Search for a target density of states near the Fermi level among crystals that contain platinum

The question is which of 10 crystals that contain platinum has a density of states near the Fermi level of 0.294 states/eV per atom, within 0.010 states/eV per atom. The density of states near the Fermi level is calculated for one candidate at a time with r2SCAN in the unnamed code. The mean nearest-neighbour distance of each candidate is known from earlier calculations and is listed below.

```
candidate     structure  mean nearest-neighbour distance (Å)
NiPtGe2          Pmc2_1                               2.3975
Li2Ga4PtRh         R-3m                               2.5979
Cu3AgPt2           P3m1                               2.6035
Au3Pt             P-6m2                               2.8466
CuPt2Mo2           I4mm                               2.6897
Co2PtIrSi4           Pm                               2.3183
Mn3AlPt4          Im-3m                               2.6850
CaPt2       cubic Laves                               2.8613
PtBi          NiAs type                               2.8245
CdPtTeSe         P4/mmm                               2.7895
```

Among crystals that contain platinum, earlier results indicate that a larger mean nearest-neighbour distance mostly goes with a higher density of states near the Fermi level. The search uses this as a guide. The search starts with Mn3AlPt4, for which the calculation gives 0.482 states/eV per atom. Because the result lies above the target, the choice falls on a crystal with a smaller mean nearest-neighbour distance, namely NiPtGe2 (2.3975 Å). The calculated value is 0.288 states/eV per atom. The result matches the target of 0.294 states/eV per atom within the tolerance, so this crystal is the one sought, found after two runs.